Among 9 crystals that contain nitrogen, the workflow seeks one with a mean nearest-neighbour distance within 0.0100 Å of 2.2217 Å, calculating the mean nearest-neighbour distance with optB86b-vdW in VASP 6.6.1 for one candidate at a time. The following table gives the mean atomic mass of every candidate, known in advance.

```json
[
  {"candidate": "GaAlN2", "structure": "P3m1", "mean atomic mass (u)": 31.2},
  {"candidate": "TaWMoN3", "structure": "P3m1", "mean atomic mass (u)": 83.8},
  {"candidate": "ZrHfTi2N4", "structure": "Pmm2", "mean atomic mass (u)": 52.7},
  {"candidate": "Ga2PN", "structure": "P-6m2", "mean atomic mass (u)": 46.1},
  {"candidate": "BN", "structure": "R3m", "mean atomic mass (u)": 12.4},
  {"candidate": "Al4As3N", "structure": "P-43m", "mean atomic mass (u)": 43.3},
  {"candidate": "In4As3N", "structure": "P-43m", "mean atomic mass (u)": 87.3},
  {"candidate": "TaNb4N5", "structure": "C2/m", "mean atomic mass (u)": 62.3},
  {"candidate": "Al2PN", "structure": "R3m", "mean atomic mass (u)": 24.7}
]
```

Within crystals that contain nitrogen, candidates with a higher mean atomic mass have mostly shown a larger mean nearest-neighbour distance in earlier results, which directs the selection.

First, GaAlN2 is calculated. Its mean nearest-neighbour distance is 1.9145 Å.

To raise the result, TaNb4N5 is tried, with a higher mean atomic mass of 62.3 u. It gives 2.1739 Å.

Since the value is too low, the next candidate is TaWMoN3, whose mean atomic mass is higher (83.8 u). Result: 2.1889 Å.

Too low. A candidate with a higher mean atomic mass is next, In4As3N (87.3 u), which gives 2.4053 Å.

After four runs, the search stops with no crystal found. The results and the guiding rule place the required mean atomic mass between 83.8 u and 87.3 u. None of the remaining candidates lies there, and the nearest value obtained is 2.1889 Å, for TaWMoN3.